## Which of the crystals that contain phosphorus has the wanted formation energy?

Which of these 12 crystals that contain phosphorus has a formation energy of -0.363 eV/atom, within 0.020 eV/atom? To answer that, the candidates were calculated one at a time with PBEsol in SIESTA. From earlier calculations, the volume per atom of each candidate is already known:

| candidate | structure | volume per atom (Å³) |
|---|---|---|
| Mg3AsP | Cmme | 23.0 |
| GaBP2 | P3m1 | 15.8 |
| MoP2 | C2/m | 14.4 |
| Al6As5P | P3m1 | 22.8 |
| Al3As2P | I-4m2 | 22.3 |
| Al2B2PN3 | Pm | 9.7 |
| AlIn2P2N | Pm | 20.0 |
| Ga3InAsPN2 | Cm | 17.2 |
| Ga3In3As5P | P1 | 25.4 |
| WP | WC type | 14.4 |
| In4SbP2N | P-4m2 | 24.9 |
| GaSb2P3 | I-4m2 | 25.1 |

Among crystals that contain phosphorus, a larger volume per atom has mostly gone with a higher formation energy in earlier results. I used that to guide the choice.

The search begins with Al3As2P. Its formation energy is -0.483 eV/atom. The value is too low. Going to a larger volume per atom leads to In4SbP2N at 24.9 Å³, which gives -0.008 eV/atom. From a linear estimate based on the last two results, a volume per atom of about 23.0 Å³ is needed. Among the remaining crystals Mg3AsP, at 23.0 Å³, is nearest to that. It gives -0.424 eV/atom. So the search ends here with no hit. It is worth seeing how that conclusion is reached. The results and the guiding rule together say the wanted crystal should have a volume per atom between 23.0 Å³ and 24.9 Å³, and when I checked the candidates we had not run yet, none of them fell between those values. The closest result was Mg3AsP's, at -0.424 eV/atom.